### A crystal with the wanted effective electron mass among crystals of three elements

Which of these 14 crystals of three elements has an effective electron mass of 0.234 mₑ, within 0.020 mₑ? I calculated the effective electron mass one candidate at a time with PBEsol in VASP. From earlier calculations, the band gap of each candidate is already known:

```
candidate  structure  band gap (eV)
SrMgF4        P4/nmm           5.84
Ga2In3P5          C2           0.97
ZrWO5         Pmn2_1           1.03
Ag3Cl2F       I4/mmm           0.47
Ca2MgS3        P-3m1           2.33
CdSnO2        P2_1/m           0.45
Cd2As3P           C2           0.39
CaCN2           R-3m           3.51
Mg4HgS5          R3m           1.29
Cd2PbS3           Cc           1.83
Sc2Sn2O7        C2/m           2.80
Si3PbC4         Pmm2           0.77
Y2Ga3N5         R-3m           1.23
Na2TeO3          P-3           3.21
```

For crystals of three elements, previous results show the effective electron mass is mostly larger where the band gap is larger. We use this to pick the next candidate.

Starting with Y2Ga3N5, the calculated effective electron mass is 0.340 mₑ. The result is above the target, so the next candidate should have a smaller band gap. Si3PbC4 has 0.77 eV and comes out at 0.303 mₑ. That's too high, so next is a crystal with a smaller band gap: Cd2As3P, at 0.39 eV. It gives 0.226 mₑ. Cd2As3P meets the target of 0.234 mₑ with 0.226 mₑ, after three runs.